This memo sets out a search among 10 films with (11-20) faces that contain sulfur for a surface energy of 0.61 J/m² within 0.02 J/m², calculating one candidate at a time with PBEsol in VASP 6.6.1.

Previous calculations provide the mean nearest-neighbour distance for each candidate, as follows.

```
candidate           crystal structure    film  mean nearest-neighbour distance (Å)
Mg3Te2S(11-20)                   P3m1  10.9 Å                                2.578
Hf2SN2(11-20)                P6_3/mmc   3.6 Å                                2.114
Zr2HfS6(11-20)                  P-3m1   9.4 Å                                2.484
CdPbSeS(11-20)                    R3m   4.1 Å                                2.571
ScAgS2(11-20)                     R3m   5.5 Å                                2.418
Zn2BeSeS2(11-20)                 P3m1   5.6 Å                                2.191
MgHg2S3(11-20)                   P3m1   8.2 Å                                2.442
Mg2ZnS3(11-20)                  P-3m1   3.6 Å                                2.308
Zn2Cd3Se2S3(11-20)                R3m   8.1 Å                                2.384
Zn2SeS(11-20)                     R3m   5.8 Å                                2.303
```

In films with (11-20) faces that contain sulfur, earlier calculations show the surface energy tending to be lower when the mean nearest-neighbour distance is larger. Candidates are chosen with this in mind.

First candidate: MgHg2S3(11-20), giving a surface energy of 0.34 J/m². The value falls short of the target. We therefore moved to Mg2ZnS3(11-20), whose mean nearest-neighbour distance is smaller at 2.308 Å, and obtained 0.62 J/m². This is the crystal sought, and the search ends after two runs.